## Screening crystals of space group R3m that contain sulfur for a chosen volume per atom

Runs with PBE in VASP 6.6.1 are used to find a crystal with a volume per atom of 26.476 Å³, within 0.500 Å³. There are 13 crystals of space group R3m that contain sulfur to choose from, and they are calculated one at a time. The table below lists the known mean atomic mass of each candidate.

```
candidate,mean atomic mass (u)
Mg2Hg3SeS4,85.8
Zn3Cd2Se2S3,67.5
ZnBe3Te3S,63.4
Cd7Se5S2,89.0
EuCdTeS,106.0
MgHg4S5,98.7
NbCu3Se3S,69.1
Zn2Cd3SeS4,67.5
CuHgTeS,105.9
CrCuS2,44.9
Co3Si2SeS,49.1
Mg2Zn3Cd2S7,49.6
KBS2,28.5
```

For crystals of space group R3m that contain sulfur, earlier results link mean atomic mass and volume per atom. A higher value of one mostly comes with a higher value of the other. The choice of candidates follows this.

1. Candidate 1 is Cd7Se5S2, with a volume per atom of 28.721 Å³.
2. The target is lower than this. A lower mean atomic mass is needed. NbCu3Se3S, with 69.1 u, yields 22.898 Å³.
3. The last two results define a straight line. It reaches the target at a mean atomic mass of about 81.3 u. Mg2Hg3SeS4 is nearest among those left, at 85.8 u, and it gives 26.126 Å³.

The target of 26.476 Å³ is reached within the tolerance. This crystal is the answer, found after three runs.